# Search among crystals that contain antimony for a given effective electron mass

Among 15 crystals that contain antimony, one with an effective electron mass of 0.16 mₑ within 0.03 mₑ is sought. PBE calculations in CP2K 2026.2, one candidate at a time. The minimum direct gap of the candidates, from earlier calculations:

```
candidate          minimum direct gap (eV)
CdSb2 (Pna2_1)                        0.53
TaAl2SbO8 (P2)                        2.51
Li6BiSb (R-3m)                        1.16
BaTaSbO6 (F-43m)                      1.94
Al2B3Sb5 (C2)                         1.32
Ca2SbI (P3m1)                         1.96
Al3GaSb4 (P3m1)                       0.38
Li2SbOF5 (P3_1)                       2.32
SbPO5 (Cc)                            1.41
Sr2GaSbO6 (Fm-3m)                     0.35
AgSbS2 (R3m)                          0.99
B3SbAsP (P3m1)                        1.42
LuSbN2F2 (P-4m2)                      0.40
Al2GaSb3 (I-4m2)                      0.59
SiSbAsO7 (P6_3)                       2.15
```

The search is guided by earlier results for crystals that contain antimony: where the minimum direct gap is larger, the effective electron mass is mostly larger as well.

First candidate: BaTaSbO6, 0.35 mₑ. Above the target, so a smaller minimum direct gap is tried next. SbPO5, at 1.41 eV, gives 0.70 mₑ. The result for SbPO5 runs against the rule of thumb, showing that more than minimum direct gap matters. The search continues. With the value too high, the next choice is Sr2GaSbO6, which has a smaller minimum direct gap of 0.35 eV and gives 0.14 mₑ. Match found after three runs: this crystal meets 0.16 mₑ within tolerance.